The aim is to find the shear strain between [11-20] and [0001] at which NbN (WC type) has a mean nearest-neighbour distance of 2.199 Å, to within 0.002 Å. Calculations were performed with SOGGA using VASP 6.6.1. Results exist for the settings 0, +1.2, +2.4 and +3.6 % only. Intermediate settings were not computed.

The first run, at 0 %, gives 2.210 Å. The search began at the end of the range of settings. That result exceeded the target, which leaves settings in only one direction. Accordingly, +1.2 % followed, with a result of 2.199 Å. This is within the tolerance, and the search ends here.